For AlGaO3 (R3c), the biaxial strain in the (11-20) plane is varied until the static permittivity reaches 13.26 within 0.10. Each run is a PBEsol calculation in VASP. No values are stored for settings other than -2, -1, 0, +1 and +2 %.

Starting at 0 % gives a value of 12.59.

At this point the value is too low. To find out which way to go, a run at +1 % is added, and it gives 13.02.

Drawing a straight line through the last two results puts the target near +1.6 %. The closest setting on offer, +2 %, gives 13.55.

The search ends without a match. Results for the neighbouring settings +1 % and +2 % enclose the target of 13.26, yet both fall outside the tolerance. Of the two, +1 % comes closest, at 13.02. Linear interpolation places the target at about +1.5 %.